### Tuning the change in volume per atom of WMoO6 (P4mm) by pressure

For WMoO6 (P4mm), the pressure is adjusted until the calculated change in volume per atom lies within 0.20 % of -1.92 %. All runs use PBE in VASP 6.6.1. Only the settings 1.5, 3, 4.5 and 6 GPa can be computed.

At 6 GPa the calculation yields -4.41 %.

With 4.5 GPa, the next run gives -3.52 %. This setting was chosen because the first run, made at the outermost available setting, gave a value below the target, which leaves settings on one side only.

From the last two runs a linear estimate gives about 1.8 GPa, so the next run is at 1.5 GPa, the nearest setting to it. It returns -1.42 %.

The target lies between the results at 1.5 GPa and 4.5 GPa, so the next run is at 3 GPa, between the two. It gives -2.55 %.

No available setting meets the tolerance. The target -1.92 % lies between the results for 1.5 GPa and 3 GPa, which are neighbouring settings, but neither result is close enough. The closer of the two is 1.5 GPa, with -1.42 %. Linear interpolation between the two results reaches the target at about 2.2 GPa.